Crystals that contain aluminium screened for a target Young's modulus

Out of 13 crystals that contain aluminium, one with a Young's modulus of 197.6 GPa is wanted, within 7.0 GPa. The Young's modulus of each candidate is calculated separately, with PET-OMAD-S in UPET.

The following table gives the formation energy of the candidates, based on earlier calculations.

| candidate | formation energy (eV/atom) |
|---|---|
| Hf2AlC (R-3m) | -0.710 |
| Al3In (Cu3Au type) | 0.132 |
| TiAlN2 (P-4m2) | -1.354 |
| ScAlGaIn3N6 (Cm) | -0.588 |
| AlBSb2 (R3m) | 0.306 |
| YAlGaN3 (P3m1) | -0.974 |
| Al2In2SbAs3 (Fmm2) | -0.238 |
| Zr4AlCdC2 (P-6m2) | -0.665 |
| TiAlW2 (P4/mmm) | 0.075 |
| Sc4AlInSb6 (Cm) | -0.265 |
| Al4Sb3As (Amm2) | -0.174 |
| AlB3N4 (P-43m) | -1.110 |
| AlIn4SbAs4 (I-4) | -0.206 |

The selection is guided by a trend seen in earlier results for crystals that contain aluminium: a higher formation energy mostly comes with a lower Young's modulus. The first candidate is Zr4AlCdC2, and its Young's modulus comes out at 145.4 GPa. The result is below the target. We therefore move to a crystal with a lower formation energy, namely Hf2AlC (-0.710 eV/atom), which gives 200.4 GPa. With this result, the search for a crystal near 197.6 GPa is complete.